Among 14 crystals that contain indium, we want one whose band gap comes to 2.022 eV, within 0.060 eV. The calculations use rSCAN in VASP 6.6.1, one candidate at a time. Before these calculations, the crystal structures had been relaxed with a different method, r2SCAN.

The table below lists the mean atomic mass of each candidate, which we already know.

<table>
<tr><th>candidate</th><th>mean atomic mass (u)</th></tr>
<tr><td>Zn2GaIn3O8 (R-3m)</td><td>48</td></tr>
<tr><td>AlIn5SbAs3N2 (P1)</td><td>81</td></tr>
<tr><td>In3AsP2 (I-4m2)</td><td>80</td></tr>
<tr><td>GaIn4BAs6 (Cm)</td><td>82</td></tr>
<tr><td>Hf2InAgO6 (I-42m)</td><td>68</td></tr>
<tr><td>Ba3In2O6 (I4/mmm)</td><td>67</td></tr>
<tr><td>In2NiAg (P3m1)</td><td>99</td></tr>
<tr><td>AlGa2InAs4 (Cm)</td><td>73</td></tr>
<tr><td>Al3InSbAs3 (Cm)</td><td>68</td></tr>
<tr><td>In3Ni2Au3Pd4 (P3m1)</td><td>123</td></tr>
<tr><td>AlGaIn6P8 (Amm2)</td><td>65</td></tr>
<tr><td>Sr3Zr3In2C2 (P-4m2)</td><td>79</td></tr>
<tr><td>InAgSi2O6 (I-42m)</td><td>37</td></tr>
<tr><td>Y6ScInN8 (P2/m)</td><td>50</td></tr>
</table>

Here is a helpful pattern from earlier results: among crystals that contain indium, the band gap mostly falls as the mean atomic mass rises. So we let the mean atomic mass guide our choice. Our first candidate, Ba3In2O6, gives 1.349 eV. We are below the target, which points to a lower mean atomic mass. The next candidate is Zn2GaIn3O8, with a mean atomic mass of 48 u, and it gives 2.019 eV. That is the crystal we wanted. The search ends here.